## Tuning the volume per atom of AlP (zinc blende): a search over pressure

The volume per atom of AlP (zinc blende) is calculated at several values of pressure with LDA in ABINIT 10.8.3, until it reaches 19.869 Å³ to within 0.020 Å³. The settings open to calculation are limited to 0, 0.5, 1 and 1.5 GPa.

The initial calculation, at 0 GPa, returns 19.975 Å³. At this stage the result is too high. It is known that pressure lowers the volume per atom, so the search moved to 0.5 GPa, which gave 19.865 Å³.

As this is within the tolerance around the target, the search ends. By interpolation, a value of exactly 19.869 Å³ corresponds to about 0.482 GPa.